For WMo (Pmmm), the share of W replaced by Zr is varied until the calculated lattice parameter b equals 4.4900 Å within 0.0020 Å. All runs use EAM in LAMMPS 22 Jul 2025. Calculations are available only at the following settings: 0, 6.25, 12.5 and 25 %.

At 12.5 %, the initial run gives 4.4997 Å.

This is above the target. As a single run does not show in which direction to move, a second run is made at 25 %. It gives 4.5265 Å.

A linear estimate from the last two runs places the target near 8.0 %. The run is therefore made at 6.25 %, the closest available setting, and gives 4.4892 Å.

The result agrees with the target of 4.4900 Å within the tolerance, so no further runs are needed.